To settle which strain along [100] under uniaxial stress yields a uniaxial stress of 1.320 GPa for NiGe (Pnma), within 0.200 GPa, a series of PBEsol calculations was run in GPAW. Runs are available at -1.6, -0.8, +0.8 and +1.6 % and at no other settings.

Starting at −1.6 %, the calculation returns −2.397 GPa. It is known that more stretching needs more tensile stress. Since the value found so far is too low, the search shifts accordingly to +0.8 %, where the result is 1.278 GPa. That is within the tolerance, so the search ends there, after two runs.